### Finding the strain along [001] under uniaxial stress that gives Si2GeN4 (Cc) a target mean nearest-neighbour distance

At which strain along [001] under uniaxial stress does the mean nearest-neighbour distance of Si2GeN4 (Cc) reach 1.745 Å, within 0.001 Å? Calculations with PBEsol in VASP 6.6.1 answer this. Calculations are available only at the following settings: -3, -2, -1 and 0 %.

The first run, at 0 %, gives 1.754 Å. The value so far is too high. Since stretching a crystal usually moves its atoms apart, the next run moves to −2 %, which gives 1.745 Å. The search is complete, since the result now meets the target of 1.745 Å within the tolerance. It used two runs.